Calculations with PBEsol in GPAW are used to find the biaxial strain in the (001) plane at which the band gap of NbCu3Se4 (P-43m) comes to 1.076 eV, within 0.020 eV. The available runs cover -4.5, -3, -1.5 and 0 % and nothing in between.

A first run at -3 % returns 1.119 eV. To see which way the value moves after a first result that is too high, we add a run at -4.5 % and obtain 1.002 eV. The search ends without a match. The target, 1.076 eV, falls between the results for -4.5 % and -3 %, two adjacent settings, yet both miss it by more than the tolerance. The nearest result is 1.119 eV, from -3 %. Drawing a straight line between the two results puts the target at roughly -3.6 %.